We want the pressure at which NaLaZr2O6 (P4/mmm) has a lattice parameter c of 8.361 Å, give or take 0.004 Å, and find it with SevenNet-0 in SevenNet 0.13.0. The runs are restricted to 0, 2, 4 and 6 GPa. No other settings can be used.

The search begins with a run at 0 GPa, giving 8.413 Å. As pressure usually shortens the lattice parameters, and the result so far is too high, 4 GPa is tried next. It yields 8.362 Å. That is close enough to the target of 8.361 Å, and the search stops after two runs.